Matching a target effective hole mass within a set of crystals of space group Pnma

The question here is which of 10 crystals of space group Pnma has an effective hole mass of 0.176 mₑ to within 0.040 mₑ. We calculate the effective hole mass candidate by candidate with rev-vdW-DF2, using VASP.

Earlier calculations give the band gap for every candidate, as summarised in the following table.

```json
[
  {"candidate": "AsSI", "band gap (eV)": 1.221},
  {"candidate": "MoO3", "band gap (eV)": 1.752},
  {"candidate": "P2S3", "band gap (eV)": 0.756},
  {"candidate": "As2S3", "band gap (eV)": 1.058},
  {"candidate": "As2Se3", "band gap (eV)": 0.475},
  {"candidate": "HgO", "band gap (eV)": 1.033},
  {"candidate": "CdGeO2", "band gap (eV)": 1.668},
  {"candidate": "MoS3", "band gap (eV)": 0.636},
  {"candidate": "In2SeS", "band gap (eV)": 0.460},
  {"candidate": "Sb2S3", "band gap (eV)": 1.212}
]
```

Among crystals of space group Pnma, a larger band gap has mostly gone together with a larger effective hole mass in earlier results. This trend guides which candidate we try next.

1. We begin with MoO3, whose effective hole mass comes out at 1.665 mₑ.
2. The result exceeds the target, which points to a smaller band gap. We therefore take In2SeS (0.460 eV) and obtain 0.160 mₑ.

This meets the target of 0.176 mₑ within the tolerance, so the search ends with this crystal.